Which of 15 crystals of four elements has a mean nearest-neighbour distance of 2.534 Å, within 0.040 Å? We calculate the mean nearest-neighbour distance one candidate at a time with r2SCAN in the unnamed code. The following table gives the known mean atomic mass of every candidate.

| candidate | structure | mean atomic mass (u) |
|---|---|---|
| YAg2B2C | I4/mmm | 56.38 |
| CdSnPb2Se4 | R3m | 120.18 |
| KMnAgCl6 | P312 | 46.07 |
| Al3GaInAs5 | R3m | 64.01 |
| In3SbAsN | P3m1 | 92.52 |
| Li4SeSO8 | P-1 | 19.06 |
| PdPt3TeO3 | Pm | 108.41 |
| MgCuH3F | Amm2 | 18.31 |
| Ga4GeSb2Te | I-42m | 90.33 |
| Hf3CoPd2Ge3 | Amm2 | 113.90 |
| NiPt3SiGe3 | Pm | 111.24 |
| TiNbAl5Mo | P4/mmm | 46.45 |
| Ba2TiPbO6 | P4/mmm | 62.57 |
| Ti2AlNi2P | R3m | 45.18 |
| Ba2TiTaO6 | P4/mmm | 59.95 |

Guided by earlier results for crystals of four elements, in which the mean nearest-neighbour distance is mostly larger where the mean atomic mass is higher, the search proceeds accordingly. The first candidate is Ba2TiPbO6, with a mean nearest-neighbour distance of 2.184 Å. The result falls short of the target. We turn to In3SbAsN, whose mean atomic mass is higher at 92.52 u, and obtain 2.455 Å. A straight line through the last two results puts the target at a mean atomic mass of about 101.25 u. Of the remaining candidates, PdPt3TeO3 comes nearest (108.41 u) and gives 2.125 Å. Contrary to the expected trend, PdPt3TeO3 moves the result away from the target. The mean atomic mass is clearly not the whole story. Since the value lies below the target, we choose CdSnPb2Se4, a crystal with a higher mean atomic mass (120.18 u). It returns 2.980 Å. Linear estimation gives a mean atomic mass of about 114.04 u for the target. Among the candidates left, Hf3CoPd2Ge3 lies nearest at 113.90 u, and its result is 2.545 Å. After five runs, this crystal is identified as the one sought.